## Matching a wanted elastic constant C11 within a set of crystals of space group R3m that contain oxygen

Among 10 crystals of space group R3m that contain oxygen, one with an elastic constant C11 of 124.4 GPa, within 2.0 GPa, is sought. Calculations with PET-OMat-S in UPET 0.3.1 are run one candidate at a time. For each candidate, earlier calculations provide the volume per atom. These values are given in the table.

| candidate | volume per atom (Å³) |
|---|---|
| LaZnFeO4 | 14.13 |
| CaCdFe4O8 | 12.38 |
| MgCdCu2O4 | 12.96 |
| Al3Fe3S4O4 | 13.99 |
| MgCoO2 | 12.29 |
| FeSbO3 | 13.79 |
| Cr3PO7 | 12.00 |
| LuCoNiO4 | 11.99 |
| CaFe4HgO8 | 12.53 |
| CuPtSeO | 14.67 |

Earlier results for crystals of space group R3m that contain oxygen show a trend. Those with a larger volume per atom mostly have a lower elastic constant C11. We use this to guide the choice. The search begins with LuCoNiO4. Its elastic constant C11 is 194.3 GPa. Since the value is too high, we move to a larger volume per atom. The candidate is CuPtSeO (14.67 Å³), which gives 124.8 GPa. The result is close enough to the target of 124.4 GPa. This crystal is the answer, found after two runs.